Target mean nearest-neighbour distance of NbTe2 (single layer) and the corresponding biaxial strain in its plane

A mean nearest-neighbour distance of 2.8299 Å, within 0.0010 Å, was sought for NbTe2 (single layer) by varying the biaxial strain in its plane. All runs were performed with PET-MAD-S 1.6 in UPET. No settings other than -1.2, 0, +1.2 and +2.4 % can be used in the calculations.

Initially, a value of 2.8138 Å was obtained at 0 %. The result up to this point was too low. This, together with the fact that stretching a crystal usually moves its atoms apart, led to +1.2 % being calculated next, and 2.8220 Å was obtained.

According to a straight line through the two latest results, the target lies at about +2.4 %. At +2.4 %, the nearest possible setting, 2.8299 Å was obtained. This lies within the tolerance, and the search was ended after three runs.